# Finding the biaxial strain in its plane that gives WS2 (single layer) the wanted mean nearest-neighbour distance

Question: which biaxial strain in its plane brings the mean nearest-neighbour distance of WS2 (single layer) to 2.3792 Å, within 0.0010 Å? We use Stillinger-Weber calculations in LAMMPS 22 Jul 2025 to find out. You can run the calculation at -0.75, 0, +0.75 and +1.5 %, but at no other setting.

We start at +1.5 %. The result is 2.4090 Å.

The value so far is too high. Since stretching a crystal usually moves its atoms apart, we move to 0 %. It gives 2.3891 Å.

A straight line through the last two runs reaches the target at about -0.75 %. The nearest available setting is -0.75 %. It gives 2.3793 Å.

We are close enough to 2.3792 Å now, so we stop. In total we made three runs.

The following table gives each run from the steps above, in the order they were made.

```
strain (%)  mean nearest-neighbour distance (Å)
1.5                                      2.4090
0                                        2.3891
-0.75                                    2.3793
```